This section follows a search for the strain along [1-100] under uniaxial stress that gives ZnCdTeSe (P3m1) a band gap of 0.79 eV, within 0.01 eV, the band gap being calculated with RPBE in Quantum ESPRESSO. The crystal structures used here had been relaxed beforehand with PBE. Runs are possible at no settings other than -4.5, -3, -1.5 and 0 %, so the question can be answered only to within the spacing of this set.

A first calculation at -3 % yields 0.69 eV. The value so far lies below the target, but one run alone does not reveal the direction in which to move, so a second is made at -1.5 %, giving 0.74 eV. A linear estimate from the last two results places the target at about 0.0 %, so the next run is made at 0 %, the closest setting available, and gives 0.79 eV. That is close enough to 0.79 eV, so no further run is needed.

All of these calculations are gathered in the table that follows, in the order in which they were performed.

| strain (%) | band gap (eV) |
|---|---|
| -3 | 0.69 |
| -1.5 | 0.74 |
| 0 | 0.79 |